We determine, with PBEsol in VASP, the pressure at which MoSi2 (I4/mmm) attains a linear thermal expansion coefficient at 300 K of 6.41 ×10⁻⁶/K to within 0.04 ×10⁻⁶/K. Calculations are available only at 0, 1.5, 3, 4.5 and 6 GPa.

We begin at 3 GPa and obtain 6.16 ×10⁻⁶/K.

The result lies below the target. To find the direction, we calculate at 4.5 GPa and obtain 5.96 ×10⁻⁶/K.

A straight line through the last two runs reaches the target at about 1.1 GPa. The nearest available setting, 1.5 GPa, gives 6.38 ×10⁻⁶/K.

The result lies within tolerance, so the search stops after three runs.